## Adjusting biaxial strain in the (001) plane to reach a set density for SiGeO4 (P2_1/c)

The biaxial strain in the (001) plane is sought at which SiGeO4 (P2_1/c) has a density of 5.221 g/cm³ (tolerance 0.009 g/cm³). Runs are done with r2SCAN in VASP 6.6.1. The available settings are limited to 0, +0.75, +1.5 and +2.25 %, and no runs are possible in between.

The initial calculation is made at 0 % and returns 5.334 g/cm³.

Status: the value is too high. It is known that stretching a crystal usually lowers its density. Setting +1.5 % lies on the side this indicates, and its result is 5.219 g/cm³.

That meets the target of 5.221 g/cm³ within the set tolerance, so no further runs are needed.